The aim here is to find the isotropic strain at which TiO2 (anatase) attains a shortest interatomic distance of 1.960 Å, to within 0.003 Å. The shortest interatomic distance is computed with PBE in the unnamed plane-wave code. It should be kept in mind that the calculations were restricted to 0, +0.6, +1.2, +1.8, +2.4 and +3 %.

A first calculation at 0 % gives a value of 1.946 Å. The current value is too low, and the physics offers a clear guide here: stretching the lattice lengthens the bonds. Following this, the search turns to +1.8 %, where the value is 1.985 Å.

Fitting a straight line to the last two results gives an estimate of about +0.65 %. The nearest available choice is +0.6 %, where the calculation returns 1.959 Å. With the result now inside the tolerance, the search ends. It required three runs in all.

The runs discussed so far are gathered below, arranged in the sequence in which they were performed.

```json
[
  {"strain (%)": 0, "shortest distance (Å)": 1.946},
  {"strain (%)": 1.8, "shortest distance (Å)": 1.985},
  {"strain (%)": 0.6, "shortest distance (Å)": 1.959}
]
```